The aim is an in-plane stress of -2.294 GPa for MoTeSe (P-6m2), within 0.400 GPa, by changing the biaxial strain in the (0001) plane. Each setting was calculated with rev-vdW-DF2, using VASP 6.6.1. One thing to be aware of is that the setting cannot be varied freely. Runs are possible at -2.4, -1.2, +1.2 and +2.4 % and at no other values.

At +1.2 %, the starting point, the result is 2.081 GPa. The current result is too high, and more stretching needs more tensile stress. Putting those two together, the next setting to try was -2.4 %. It gave -4.762 GPa. Drawing a straight line through the last two results puts the target at roughly -1.1 %. The closest setting I could use is -1.2 %, and it gives -2.264 GPa. Since this is within the tolerance, the search is finished, with three runs in total.

For reference, here is every run in the order it was done.

```
strain (%)  in-plane stress (GPa)
1.2                         2.081
-2.4                       -4.762
-1.2                       -2.264
```